Among 12 films with (10-10) faces, we look for one with an ionisation energy of 6.41 eV ± 0.09 eV. Candidates are calculated one by one with HSE06 in VASP 6.6.1. The geometries come from a prior relaxation with PBEsol.

Each candidate's band gap, as found in earlier calculations, is given in the table.

| candidate | crystal structure | film | band gap (eV) |
|---|---|---|---|
| Sn3N4(10-10) | P6_3/m | 7.6 Å | 0.417 |
| MgO(10-10) | wurtzite | 17.2 Å | 4.398 |
| Zn2TeSe(10-10) | – | 7 Å, Se at the surface | 2.868 |
| CdS(10-10) | wurtzite | 14.3 Å | 2.414 |
| ZnS(10-10) | – | 10 Å, S at the surface | 3.534 |
| Li3P(10-10) | P6_3/mmc | 14.6 Å | 0.848 |
| Cd3Se2S(10-10) | – | 11 Å, S at the surface | 2.238 |
| AlAs(10-10) | – | 14 Å, As at the surface | 2.147 |
| InN(10-10) | wurtzite | 12.3 Å | 0.911 |
| ZnBe3Cd2Te3Se3(10-10) | P31m | 6.1 Å | 2.923 |
| Sc5AlN6(10-10) | P31m | 5.4 Å | 1.782 |
| Sn3Se2S(10-10) | P-3m1 | 7.2 Å | 1.144 |

Since earlier results for films with (10-10) faces mostly pair a larger band gap with a higher ionisation energy, the search is guided by the band gap.

1. First candidate: Sn3Se2S(10-10), with 5.25 eV.
2. The value falls short of the target, so the choice moves to a larger band gap. CdS(10-10) (2.414 eV) gives 6.53 eV.
3. A linear estimate puts the target at a band gap of about 2.295 eV. Cd3Se2S(10-10), at 2.238 eV, is the nearest remaining candidate and gives 6.41 eV.

This crystal meets the target 6.41 eV, and the search ends.